Among 11 crystals of space group Imm2 that contain oxygen, we look for one that reaches a density of 5.29 g/cm³, within 0.10 g/cm³, calculating each candidate with SevenNet-0+D3(BJ) in SevenNet 0.13.0.

The table below lists the mean atomic mass of each candidate, which is already known:

| candidate | mean atomic mass (u) |
|---|---|
| Zr2SiGeO8 | 34.26 |
| HfSi2PbO8 | 47.49 |
| Hf2SiSnO8 | 52.65 |
| NbInO4 | 45.29 |
| Hf2SiGeO8 | 48.81 |
| ZnCd2O3 | 56.37 |
| BaHf2PbO6 | 79.75 |
| SiGeSn2O8 | 38.84 |
| NaLaZr2O6 | 44.03 |
| AlInCu2O4 | 41.61 |
| Ti2SiSnO8 | 30.88 |

Earlier results for crystals of space group Imm2 that contain oxygen guide the search. In these crystals, the density is mostly higher when the mean atomic mass is higher.

1. A first calculation for SiGeSn2O8 yields 6.11 g/cm³.
2. Since the value is too high, we choose Ti2SiSnO8, with a lower mean atomic mass of 30.88 u. The calculation gives 5.00 g/cm³.
3. Joining the last two results by a straight line, we expect the target at a mean atomic mass of about 32.96 u. Zr2SiGeO8, at 34.26 u, lies nearest and gives 5.23 g/cm³.

With this result, the search has found the crystal it needs.